### Finding the biaxial strain in the (0001) plane at which MoS2 (P6_3/mmc) reaches a set minimum direct gap

Which biaxial strain in the (0001) plane brings the minimum direct gap of MoS2 (P6_3/mmc) to 1.829 eV, within 0.010 eV? Calculations with LDA, done in PySCF 2.15.1, settle this. The structures used here come from a relaxation with PBE+D3(BJ). That step came first. Calculations can be done at -2.4, -1.6, -0.8 and 0 % and at no other setting.

At 0 %, the first run gives 1.741 eV. Run 1 was at an end of the available range. The value was too low. The search continues on the one remaining side. Setting -1.6 % gives 1.932 eV. A straight line through the last two runs reaches the target at about -0.74 %. The nearest available setting is -0.8 %. It gives 1.834 eV. The target 1.829 eV is met within the tolerance. The search ends here.